Which share of Ag replaced by Pt gives Ag2Au (C2/c) a lattice parameter b of 8.45 Å? We accept results within 0.01 Å. The calculations use the unnamed code with PBEsol. The available settings are 0, 25, 50, 75 and 100 %. Runs at any other setting are not possible.

We begin with 0 % and obtain 8.62 Å. The first run used the setting at one end of the range, and its result was too high. Only settings on one side remain. The next run uses 25 % and gives 8.55 Å. A linear estimate puts the target at about 61 %. We choose the nearest setting, 50 %. The run gives 8.54 Å. We moved the right way but not far enough. At 75 % we get 8.49 Å. The linear estimate from the last two runs is about 95 %. The closest setting we can use is 100 %. There the result is 8.45 Å. That is within the tolerance, so the search stops here.